**Finding a crystal with a target band gap among crystals of space group R3m**

The task is to find which of 10 crystals of space group R3m reaches a band gap of 0.715 eV ±0.060 eV. Candidates are run one by one with PBEsol+D3 in SIESTA 5.4.2. All structures had been relaxed with PBE before these runs. The table gives the mean atomic mass, known beforehand for all candidates.

```
candidate    mean atomic mass (u)
ZnCdO2                      52.45
Hg5Te2S3                   135.43
Al3Ga2As2P3                 46.32
AlInAsP                     61.92
Mg5Te2S3                    47.29
Zn5Te2S3                    67.83
MgZnO2                      30.42
MgGa2O4                     32.54
Ga4As3P                     66.83
MgCd4Se5                    86.88
```

For crystals of space group R3m, previous calculations show mean atomic mass and band gap mostly moving in opposite directions: a higher mean atomic mass, a smaller band gap. The choice follows from that.

I started with Hg5Te2S3. Its band gap comes out as 0.000 eV. Too low. A lower mean atomic mass should help, so the next candidate is MgCd4Se5, with a mean atomic mass of 86.88 u. It gives 0.733 eV. This crystal fits, so the search stops.